## Locating a required estimated Vickers hardness among crystals that contain arsenic

The question is which of 8 crystals that contain arsenic has an estimated Vickers hardness of 4.46 GPa, within 0.10 GPa. The estimated Vickers hardness is calculated for one candidate at a time with PBE in VASP 6.6.1. The following table gives, for each candidate, the formation energy taken from earlier calculations.

| candidate | formation energy (eV/atom) |
|---|---|
| Al3In3SbAs3P2 (P31m) | −0.309 |
| In3SbAsP (Cm) | −0.159 |
| GaAl3As4 (P-43m) | −0.451 |
| Al4InAs2P3 (R3m) | −0.483 |
| Ga2AsP (P-4m2) | −0.377 |
| Al2Ga2SbAs2P (Amm2) | −0.328 |
| AlIn3As3P (Pm) | −0.296 |
| Ga3AsP2 (P3m1) | −0.387 |

Among crystals that contain arsenic, earlier results indicate that a higher formation energy mostly goes with a lower estimated Vickers hardness. The search uses this as a guide. Beginning with Ga2AsP, the calculation yields an estimated Vickers hardness of 6.93 GPa. To bring the result down, a candidate with a higher formation energy is needed. The next calculation is for In3SbAsP, with a formation energy of −0.159 eV/atom, and gives 3.71 GPa. The result lies below the target. Moving to a lower formation energy, the next candidate is AlIn3As3P (−0.296 eV/atom), which gives 4.51 GPa. This crystal is therefore the one sought, and the search ends here.